Picking one of the crystals of space group P1 that contain oxygen by its band gap

The task is to pick out, from 13 crystals of space group P1 that contain oxygen, a crystal whose band gap is 1.5 eV within 0.1 eV. Each candidate is calculated in turn with PBE, using VASP 6.6.1. From earlier calculations, the mean nearest-neighbour distance of each candidate is already known. Here they are:

```
candidate	mean nearest-neighbour distance (Å)
Na7LiB4O10	1.708
ZrSi2GeN4O2	1.728
MgMo2P2O10	1.665
Hf2NbWO8	2.069
Bi6Sb2AsPCl2O8	2.351
ZrSi2SnO8	1.740
Ta6NbSbN8O8	1.952
V2WMoO8	1.993
Hf2TiGeO8	1.906
Li3SbTe4O12	1.927
Y2TaNbO8	2.034
Na8TeSeO10	2.071
AlIn5WO12	1.992
```

Earlier results for crystals of space group P1 that contain oxygen show that those with a larger mean nearest-neighbour distance mostly have a smaller band gap, so I used that to guide the choice.

Starting with Bi6Sb2AsPCl2O8, the result was 1.0 eV. The result lies below the target. The next candidate was Na8TeSeO10, with a smaller mean nearest-neighbour distance of 2.071 Å, and it gave 1.5 eV. That matches the target of 1.5 eV within the tolerance, so this is the crystal I was looking for. It took two runs to find it.